The biaxial strain in the (0001) plane is sought at which Sc2GaIn2N5 (R3m) has a volume per atom of 11.356 Å³ (tolerance 0.020 Å³). Runs are done with PET-OMat-S+D3(BJ) in UPET. The available settings are limited to -0.75, 0, +0.75 and +1.5 %, and no runs are possible in between.

At 0 %, the first calculation yields 11.483 Å³. The result so far is too high, and stretching a crystal usually gives it more volume. On that basis the search continues with -0.75 %, which returns 11.361 Å³. That meets the target of 11.356 Å³ within the set tolerance, so no further runs are needed.